Among 10 crystals that contain oxygen, a crystal with a band gap of 1.152 eV, within 0.200 eV, is sought. Candidates are calculated one after the other with LDA in Quantum ESPRESSO. Relaxation of the crystal structures was carried out earlier with PBE+D3(BJ).

Each candidate is listed below with its mean atomic mass, which was known beforehand.

```
candidate,structure,mean atomic mass (u)
V2O5,Cmcm,25.98
BiBrO,P4/nmm,101.63
NiPtO4,C2/m,52.96
Sr3Fe2Br2O5,I4/mmm,51.20
LiIO4,I4_1/a,32.97
Ge2CO2,I-4m2,37.85
CaMg2HgO4,R3m,44.16
AlClO,Pmmn,26.14
RbBH8O7,P-1,12.73
TiBrO,Pmmn,47.92
```

Earlier results for crystals that contain oxygen show that those with a higher mean atomic mass mostly have a smaller band gap. This trend is used to guide the choice of candidates.

1. A first calculation was made for V2O5, giving 2.030 eV.
2. Since the result was too high, Ge2CO2 was chosen next for its higher mean atomic mass of 37.85 u. A value of 1.267 eV was obtained.

Since this crystal meets the target, it is taken as the result of the search, which required two runs.